Adjusting pressure to reach a set lattice parameter b for CoHSe2 (Cmcm)

This report covers a search for the pressure that gives CoHSe2 (Cmcm) a lattice parameter b of 15.29 Å within 0.03 Å, based on PBEsol calculations in VASP 6.6.1. No settings other than 0, 2.5, 5 and 10 GPa can be run.

A first run at 0 GPa gives a value of 15.47 Å.
Status: the value is too high. It is known that pressure usually shortens the lattice parameters. Setting 5 GPa lies on the side this indicates, and its result is 15.17 Å.
The last two runs, joined by a straight line, point to roughly 3.0 GPa. Run at 2.5 GPa: 15.31 Å.
This agrees with the target within tolerance, which ends the search.